# How the strain along [1-100] under uniaxial stress is chosen to give Si3Ge5 (P3m1) a wanted volume per atom

For Si3Ge5 (P3m1), a volume per atom of 22.22 Å³ is wanted, with a tolerance of 0.01 Å³. The strain along [1-100] under uniaxial stress is changed from run to run, and the volume per atom is calculated each time with SevenNet-0 in SevenNet. Calculations can be run only at the following settings: -0.8, 0, +0.8 and +1.6 %.

At 0 %, the first run gives 22.29 Å³. The result obtained so far is too high. This can be corrected by using the fact that stretching a crystal usually gives it more volume. On that basis -0.8 % is chosen, giving 22.22 Å³. The difference from the target, 22.22 Å³, is now within the tolerance, so the search can be ended.